**Searching among films that contain gallium for a chosen ionisation energy**

Goal: find which of 13 films that contain gallium has an ionisation energy of 5.202 eV, within 0.030 eV. We calculate the ionisation energy one candidate at a time with r2SCAN in GPAW. The structures come from an earlier relaxation with PBE, a different method from the one used here. Earlier calculations supply the band gap of the candidates. They appear in the following table.

```
candidate         crystal structure    film  band gap (eV)
CsGaS2(001)                    C2/c  16.6 Å           3.10
GaAlP2(11-20)                   R3m   3.9 Å           2.42
GaAlAs2(11-20)                  R3m   6.1 Å           0.61
LiGaS2(11-20)                   R3m   9.0 Å           2.24
AlGa5As6(010)                    Cm   6.1 Å           0.63
GaInAsN(11-20)                 P3m1   7.6 Å           0.77
Ga3AlN4(010)                     Cm   6.4 Å           2.43
AlGaSbAs(010)                    Cm   4.2 Å           1.91
GaAs(110)               zinc blende  12.2 Å           1.27
Al2GaAsP2(11-20)               P3m1   5.9 Å           0.68
AlGaSbP(11-20)                 P3m1   8.3 Å           1.47
GaN(10-10)                 wurtzite  13.9 Å           1.93
AlGa2N3(010)                   Imm2  14.3 Å           2.47
```

Within films that contain gallium, earlier results show that a larger band gap mostly means a higher ionisation energy. The search relies on this rule for these crystals only.

We start with AlGaSbAs(010) and get 5.610 eV. Since the value is too high, we try GaAs(110), which has a smaller band gap (1.27 eV). Result: 5.203 eV. This crystal is the one the search looks for, so it stops here.